At what pressure does the volume per atom of Ag (fcc) come to 16.309 Å³, within 0.100 Å³? This is settled by calculations with LAMMPS 22 Jul 2025 using EAM. Because runs can be performed only at 0, 5, 10, 15 and 20 GPa, the discussion that follows is confined to these settings.

The opening run is made at 0 GPa and returns 17.100 Å³.

The result so far was too high, and since pressure lowers the volume per atom, the next run used 5 GPa, which gave 16.369 Å³. As this result falls within the tolerance around the target of 16.309 Å³, the search stopped at this point.